# Search over biaxial strain in the (001) plane for a target in-plane stress in SrHfO3 (Imma)

The following runs, performed with PET-MAD-S 1.6 in UPET, seek the biaxial strain in the (001) plane that brings the in-plane stress of SrHfO3 (Imma) to 8.763 GPa, with a tolerance of 0.900 GPa. Calculations are available only at the following settings: -3, -1.5, +1.5 and +3 %.

The search begins at +1.5 %, where the result is 4.301 GPa. So far the result is too low. It is known that more stretching needs more tensile stress. The search therefore moves to +3 %, which yields 8.252 GPa. The target is thus met at +3 %, with a value of 8.252 GPa. The search took two runs.